**Band gap among crystals of space group P-43m**

The question addressed here is which of 12 crystals of space group P-43m has a band gap of 1.325 eV, within 0.050 eV. The band gap is calculated for one candidate at a time with LDA in ABINIT. Previous calculations have established the mean nearest-neighbour distance of each candidate, and these values are summarized in the table.

| candidate | mean nearest-neighbour distance (Å) |
|---|---|
| Si5C3 | 1.9711 |
| In4AsP3 | 2.5360 |
| Li4Al3GaC4 | 2.0875 |
| In4SbP3 | 2.5711 |
| Si3C5 | 1.7222 |
| Zn4Te3O | 2.2424 |
| AlIn3Sb4 | 2.7090 |
| GaAl3N4 | 1.8829 |
| GaIn3Sb4 | 2.7005 |
| GaIn3P4 | 2.4200 |
| In4BiP3 | 2.5866 |
| Zn3CdSe4 | 2.4416 |

Among crystals of space group P-43m, previous calculations indicate that a larger mean nearest-neighbour distance generally accompanies a smaller band gap. The search is directed accordingly.

1. The initial candidate, AlIn3Sb4, gives a value of 0.151 eV.
2. As the result is too low, Zn4Te3O is chosen next, its mean nearest-neighbour distance of 2.2424 Å being smaller. It produces 0.000 eV.
3. Against the expectation from the rule of thumb, Zn4Te3O gives a value further from the target. The mean nearest-neighbour distance is therefore not the sole factor, and the search proceeds. Since the value falls short of the target, the search turns to a crystal with a smaller mean nearest-neighbour distance, namely Si3C5 (1.7222 Å). The result is 1.321 eV.

The result matches the target of 1.325 eV, so this crystal is the one sought, found after three runs.